## Candidate search by volume per atom across crystals that contain tin

Target: a volume per atom of 17.300 Å³, within 0.400 Å³, among 11 crystals that contain tin. Each candidate is calculated in turn with r2SCAN in VASP 6.6.1. Known values of mean atomic mass for all candidates are given in the following table.

| candidate | structure | mean atomic mass (u) |
|---|---|---|
| Si7SnC8 | F-43m | 25.71 |
| Zr3GeSn2 | Cm | 97.29 |
| Ge2SnS2O4 | P1 | 43.57 |
| Ti3Co3Si2Sn | P-62m | 55.03 |
| Si2SnPbC2 | Imm2 | 67.68 |
| Ba3SnO4 | Amm2 | 74.34 |
| Si3Ge2SnC2 | Pmm2 | 46.53 |
| SnSiO4 | P4_122 | 35.13 |
| Si2GeSnN4 | I-4 | 37.94 |
| Sn2Pb3Se3S2 | Cm | 116.01 |
| Si6SnC5 | P31m | 28.94 |

For crystals that contain tin, earlier results link a higher mean atomic mass to a larger volume per atom in most cases. The choice of candidates follows that trend. Starting with Si2GeSnN4 gives a volume per atom of 12.679 Å³. Since the result falls short, Si2SnPbC2 is chosen for its higher mean atomic mass of 67.68 u. Result: 17.395 Å³. This is the crystal the search was looking for, so it ends here.